Finding the share of Cl replaced by Br that gives CuCl (zinc blende) a chosen Poisson's ratio

For CuCl (zinc blende), which share of Cl replaced by Br gives a Poisson's ratio of 0.4106, within 0.0020? We answer this with calculations in VASP, using PBEsol. Runs are possible at 0, 25, 50, 75 and 100 % and at no other settings.

We begin at 25 %, which gives 0.4134. The result exceeds the target, but it does not tell us which way to go. A second run at 0 % gives 0.4228. The last step went the wrong way, so the next run is at 75 %, on the other side. It gives 0.4032. A linear estimate from the last two runs puts the target at roughly 47 %. We therefore run at 50 %, the closest available setting, and obtain 0.4056. No available setting meets the tolerance. The neighbouring settings 25 % and 50 % give results on either side of 0.4106, and the closest is 25 %, at 0.4134. Interpolating linearly between them, the target would be reached at roughly 34 %.

Below, the runs just described are listed in the order in which they took place.

<table>
<tr><th>share replaced (%)</th><th>Poisson's ratio</th></tr>
<tr><td>25</td><td>0.4134</td></tr>
<tr><td>0</td><td>0.4228</td></tr>
<tr><td>75</td><td>0.4032</td></tr>
<tr><td>50</td><td>0.4056</td></tr>
</table>